The question is at which biaxial strain in the (010) plane the volume per atom of Ga2O3 (C2/m) reaches 11.26 Å³, within 0.01 Å³. Calculations with GFN1-xTB in tblite 0.8.0 answer it. Calculations are available only at 0, +0.5, +1 and +1.5 %.

The search starts at 0 %, which gives 11.18 Å³.

It is known that stretching a crystal usually gives it more volume. As the current value is too low, the next run uses +0.5 % and gives 11.26 Å³. This falls within the tolerance, which concludes the search.